The search concerned GaCuO2 (R3m): at which pressure would its lattice parameter c be 15.146 Å, within 0.020 Å? It was carried out with WC in SIESTA 5.4.2. Calculations could be performed at 0, 1.5, 3 and 6 GPa, and at these settings alone.

The first run, at 3 GPa, gave 15.355 Å. Because pressure usually shortens the lattice parameters, and the value up to this point was too high, 6 GPa was taken as the next setting. It yielded 15.153 Å. Since the value was within the tolerance, the search concluded, having required two runs in all.